## Finding the biaxial strain in the (110) plane that gives Rb2LaAgCl6 (Fm-3m) a chosen strain normal to the plane

The aim is to find the biaxial strain in the (110) plane for which Rb2LaAgCl6 (Fm-3m) has a strain normal to the plane of −0.94 %, with a tolerance of 0.20 %. Each run is a calculation with r2SCAN in VASP. Calculations are available only at the following settings: -1.5, -0.75, +0.75 and +1.5 %.

We start at +1.5 %, which gives −1.82 %. We know that a crystal that is stretched in a plane usually gets thinner across it. With the value too low, the next run uses +0.75 % and gives −0.95 %. This meets the target within the tolerance. In total the search took two runs.